# How I found the pressure for a chosen density in Ga2SbAs (R3m)

At what pressure does Ga2SbAs (R3m) reach a density of 5.48 g/cm³, within 0.03 g/cm³? I worked it out with PBE calculations in VASP. My runs are limited to 0, 1.5, 3, 4.5 and 6 GPa, with nothing in between.

First I tried 1.5 GPa. That gives 5.34 g/cm³. At this point the value is too low. Since pressure raises the density, I moved to 3 GPa, which gave 5.47 g/cm³. That falls inside the tolerance, and the search took two runs in total.